Which of 14 crystals of space group Cm had a formation energy of −1.0448 eV/atom, within 0.1000 eV/atom? To find out, we calculated the formation energy of one candidate at a time, using MACE-MPA-0 in MACE 0.3.16.

Before starting, we collected the mean nearest-neighbour distance of every candidate from earlier calculations, as shown in the following table.

```
candidate    mean nearest-neighbour distance (Å)
Sc2TiSiO7                                 1.7916
Hf5Se3S                                   2.7172
CoNiSnS4                                  2.2638
Al2BN3                                    1.7114
Li3Al2GaO6                                1.8006
AlGaIn2P4                                 2.4330
MgGeO3                                    1.8515
Ag2Sb2Te3S3                               2.5935
Ni5Pd3B4                                  2.0718
ScAlInN3                                  2.0154
GaSn11                                    3.0204
Ga3InBi4                                  2.7871
CuAgGeSe3                                 2.4425
GaIn3As4                                  2.5934
```

Among crystals of space group Cm, a larger mean nearest-neighbour distance had mostly gone together with a higher formation energy in earlier results. This pattern helped us decide which candidate to try.

1. Our first calculation was for Ni5Pd3B4, which gave −0.1869 eV/atom.
2. Too high. We moved to a crystal with a smaller mean nearest-neighbour distance and chose Sc2TiSiO7, at 1.7916 Å. Its result was −3.3869 eV/atom.
3. From a linear estimate through the last two points, the target lay near a mean nearest-neighbour distance of 1.9967 Å. The nearest candidate left was ScAlInN3, with 2.0154 Å. Its result was −1.0004 eV/atom.

Its result fell within the tolerance of the target, and we ended the search after three runs.